Calculations with PBEsol in Quantum ESPRESSO 7.5 determine the biaxial strain in the (100) plane at which the density of TiO2 (Pnma) comes to 3.95 g/cm³, within 0.01 g/cm³. The available settings are limited to -1, 0, +1 and +2 %.

At 0 %, the first result is 3.91 g/cm³.

So far the value was too low. The next setting, -1 %, lies on the side indicated by the fact that stretching a crystal usually lowers its density. Its result was 3.95 g/cm³. The value is close enough to the target, so no further run is needed. The search took two runs.